A search among crystals that contain aluminium for a given band gap

We look among 16 crystals that contain aluminium for one with a band gap of 1.21 eV, within 0.20 eV. The band gap is calculated for one candidate at a time, with PBE+D3(BJ) in ABINIT.

Known values of mean nearest-neighbour distance from earlier calculations:

| candidate | structure | mean nearest-neighbour distance (Å) |
|---|---|---|
| AlGaSbP | Pmm2 | 2.461 |
| AlPN2 | P-6m2 | 1.817 |
| AlHO2 | Pnma | 1.371 |
| Al4PN3 | P-6m2 | 1.952 |
| AlCuO2 | P4/mmm | 1.959 |
| AlHO2 | Pnnm | 1.383 |
| Al4TeSeS2 | P3m1 | 2.439 |
| AlB2N3 | P-6m2 | 1.593 |
| AlGa3Te2SeS | P3m1 | 2.508 |
| Al3GaTe2SeS | P3m1 | 2.506 |
| Al4SeS3 | P-6m2 | 2.346 |
| InAlN2 | P3m1 | 1.956 |
| AlB3PN3 | Pmm2 | 1.549 |
| AlPS4 | P-42c | 2.104 |
| MgAl2SiO6 | P-3m1 | 1.803 |
| AlHO2 | Cmc2_1 | 1.446 |

Earlier results for crystals that contain aluminium show that a larger mean nearest-neighbour distance mostly goes with a smaller band gap. This guides the choice.

The search begins with AlGaSbP, which gives 0.30 eV. Since this is too low, a crystal with a smaller mean nearest-neighbour distance is taken next: Al4TeSeS2, with a mean nearest-neighbour distance of 2.439 Å, which gives 0.46 eV. Since the value is too low, we try AlPS4. Its mean nearest-neighbour distance of 2.104 Å is smaller. The result is 2.38 eV. A linear estimate from the last two results points to a mean nearest-neighbour distance near 2.308 Å. The closest remaining candidate is Al4SeS3 (2.346 Å). Its result is 1.27 eV. This crystal matches the target of 1.21 eV. No further candidates are needed.